Calculations with PBEsol in VASP are used to find which of 12 crystals of space group R3m that contain molybdenum has a formation energy of -0.272 eV/atom, within 0.040 eV/atom. They are made for one candidate at a time.

What we know in advance is the mean atomic mass of each candidate, shown in the table below.

| candidate | mean atomic mass (u) |
|---|---|
| WMoGe | 117.47 |
| Ta2Co9Mo | 82.35 |
| Ti2Mo2C3 | 46.24 |
| KMoSO | 45.78 |
| TiTaW5Mo | 155.50 |
| Ti3Co7Mo3 | 64.92 |
| Re3MoTe4S4 | 107.77 |
| HfMoSiN | 79.13 |
| Nb2Co7WMo3 | 82.31 |
| TiNb2Co7Mo3 | 71.85 |
| NaMoSO | 41.75 |
| LiMoSO | 37.74 |

Within crystals of space group R3m that contain molybdenum, earlier results show a higher mean atomic mass mostly paired with a higher formation energy, and this is what guides the choice here.

1. Starting with Nb2Co7WMo3, we find a formation energy of -0.114 eV/atom.
2. The result lies above the target. We therefore turn to a crystal with a lower mean atomic mass, namely TiNb2Co7Mo3 (71.85 u), and obtain -0.171 eV/atom.
3. A linear estimate from the last two results places the target near a mean atomic mass of 53.32 u. The closest candidate left is Ti2Mo2C3, with 46.24 u. It yields -0.404 eV/atom.
4. A straight line through the last two results puts the target at a mean atomic mass of about 60.75 u. Of the remaining candidates, Ti3Co7Mo3 comes nearest, at 64.92 u, and it gives -0.256 eV/atom.

This crystal satisfies the search, which ends here after four runs.